Finding the share of Ge replaced by Si that gives Ge2N2O (Cmc2_1) a chosen band gap

In this search, the setting that changes is the share of Ge replaced by Si, and the goal is a band gap of 2.98 eV for Ge2N2O (Cmc2_1), within 0.10 eV. All runs use LDA in SIESTA. The atomic positions and cell shapes come from an earlier relaxation with PBE, a different method from the one used for the values themselves. The calculations can only be carried out at a fixed set of settings, namely 0, 25, 50, 75 and 100 %.

A first calculation at 0 % yields 2.52 eV. The first run already used a setting at one end of the available range, and its result came out too low. That leaves only settings on one side to try, so the next run uses 25 %. It gives 3.04 eV. The target of 2.98 eV has now been reached closely enough, and the search finishes after two runs.